Which of these 15 crystals of space group P-6m2 comes to an elastic constant C33 of 129 GPa, within 10 GPa? Each is calculated in turn with SevenNet-l3i5 using SevenNet. For each candidate, the volume per atom is already known from previous calculations:

| candidate | volume per atom (Å³) |
|---|---|
| Cu5Sn3 | 17.1 |
| MgNi4Si | 11.6 |
| Sc2AlBiO6 | 13.1 |
| ZrMoN2 | 11.3 |
| Al2Co3Ni3 | 11.4 |
| Na2NbZnO4 | 14.4 |
| In2CO | 15.8 |
| Mg3CuS4 | 20.3 |
| Ti3Mn3Sn2 | 16.1 |
| GaFe6Sn | 13.1 |
| Sc2CoGeN4 | 12.1 |
| HfNbN2 | 11.4 |
| MgAu4Ge | 18.2 |
| Mo2GeC | 13.3 |
| Y2AlGaO6 | 12.5 |

The choice of candidate follows a pattern seen earlier for crystals of space group P-6m2. Where the volume per atom is larger, the elastic constant C33 is mostly lower.

For Al2Co3Ni3, calculated first, the result is 314 GPa. To lower the result, we choose In2CO, whose volume per atom of 15.8 Å³ is larger. The calculation gives 184 GPa. The last two results, joined by a straight line, reach the target at a volume per atom of about 17.7 Å³. Next comes MgAu4Ge, the closest left at 18.2 Å³, which gives 116 GPa. A straight line through the last two results puts the target at a volume per atom of about 17.7 Å³. Of the remaining candidates, Cu5Sn3 comes nearest, with 17.1 Å³, and it gives 130 GPa. This crystal is therefore the one sought, and the search ends after four runs.